## Selecting by volume per atom among crystals that contain tantalum

The task is to identify, from 9 crystals that contain tantalum, a crystal whose volume per atom equals 18.475 Å³ within 0.400 Å³. I proceed candidate by candidate, calculating the volume per atom with vdW-DF-C09 in SIESTA 5.4.2. The following table shows the mean atomic mass for each candidate, known in advance.

```
candidate           mean atomic mass (u)
TaAs2 (I4/mmm)                     110.3
TaTe2 (P6_3/mmc)                   145.4
TaCo2Sn (Heusler)                  104.4
Li2TaNbO6 (R-3)                     38.4
Sr2TaBiO6 (P2_1/c)                  66.1
KTaO3 (R3m)                         53.6
TaVSe5 (P-1)                        89.5
TaS2 (CdI2 type)                    81.7
Ca3TaBiO7 (I4mm)                    51.8
```

Earlier results for crystals that contain tantalum show that those with a higher mean atomic mass mostly have a larger volume per atom. I use this to guide the choice of the next candidate.

A first calculation, for Ca3TaBiO7, gives 15.945 Å³. Too low. The next choice is therefore Sr2TaBiO6, with a higher mean atomic mass of 66.1 u. Its result is 14.866 Å³. Against the tendency I had assumed, Sr2TaBiO6 moves the value away from the target. This shows that the mean atomic mass does not determine everything. The search continues. Since the value falls short of the target, the next candidate should have a higher mean atomic mass. I chose TaVSe5 (89.5 u) and obtained 21.588 Å³. On a linear estimate, the target corresponds to a mean atomic mass of about 78.7 u. Among the candidates not yet tried, TaS2 is closest with 81.7 u. Its result is 18.439 Å³. That matches the target of 18.475 Å³, and the search among the crystals is complete.